Finding the shear strain between [1-100] and [11-20] that gives Ta2NbWC4 (R3m) a chosen mean nearest-neighbour distance

Our question: at what shear strain between [1-100] and [11-20] does the mean nearest-neighbour distance of Ta2NbWC4 (R3m) reach 2.192 Å, within 0.001 Å? We answer it with PET-MAD-S 1.6 calculations in UPET 0.3.1. We can only run the calculation at a fixed set of settings. These are 0, +1.5, +3 and +4.5 %.

Run one, at 0 %, gives 2.208 Å. The first run sat at the edge of the available settings. Its result was too high, so every remaining candidate lies on one side. We try +1.5 % and get 2.201 Å.

A linear estimate from the last two runs puts the target near +3.4 %. We take the closest setting we have, +3 %. The result is 2.192 Å. That meets the tolerance. No further runs are needed.